At which strain along [110] under uniaxial stress does the band gap of CdCu2SnTe4 (I-42m) come to 0.57 eV, within 0.01 eV? This is answered by HSE06 calculations carried out in VASP 6.6.1. All structures had been relaxed with r2SCAN before the values were calculated. Only 0, +1, +2 and +3 % are supported as settings for new runs.

The calculation at 0 % yields 0.67 eV. With the end of the range already tried and found too high, the remaining settings all lay on one side. Of these, +2 % was chosen next. It gave 0.61 eV. A straight line through the last two runs reaches the target at about +3.3 %. The nearest available setting is +3 %, which gives 0.57 eV. Since the target is reached within the tolerance, the search is complete.